Among 17 crystals of space group P2/m, a crystal with a volume per atom of 17.976 Å³ ± 0.600 Å³ is sought. Candidates are calculated one by one with PBEsol in VASP.

Known mean atomic mass of the candidates:

```
candidate     mean atomic mass (u)
GaCdSe2Br                    84.00
LiScNbS4                     39.01
TiRuW2O8                     53.72
RbYMg4Sb4                    75.86
InAu3Bi                     182.94
AlCo2Ag3                     78.08
Ti3Nb2Ru5                    83.48
Hf2VN3                       74.99
FeSeS                        55.63
Cu5Pt                        85.47
Mg4HfSnO8                    37.32
NiCu                         61.12
TaNbAs4                      95.59
CoNiPd2O4                    49.31
NaLaCd4P4                    73.54
In2Au3Pd2Sn3                138.95
ScAlN2                       24.99
```

The selection uses a trend seen in earlier results for crystals of space group P2/m: a higher mean atomic mass mostly comes with a larger volume per atom.

1. Run 1: In2Au3Pd2Sn3, volume per atom 20.615 Å³.
2. Since the result exceeds the target, the search turns to TaNbAs4, whose mean atomic mass is lower, at 95.59 u. Its result is 17.706 Å³.

This crystal satisfies the tolerance for the target value 17.976 Å³, which ends the search after two runs.